Target: a volume per atom of 25.48 Å³ for CdS (zinc blende), within 0.20 Å³. Calculations with PET-MAD-S 1.6+D3(BJ) in UPET 0.3.1 search over share of S replaced by Se. Only the settings 0, 25, 50, 75 and 100 % are available for runs.

The first run, at 75 %, gives 27.47 Å³. Too high so far. With a single run the direction is unknown, so 25 % is tried next: 25.79 Å³. The step helped but fell short. A run further on, at 0 %, yields 24.98 Å³. Neither 0 % nor 25 % gives a result within tolerance of the target, 25.48 Å³, although the target lies between their results. The nearer one is 25 % (25.79 Å³). By a straight line between the two, the target would be reached at about 15 %.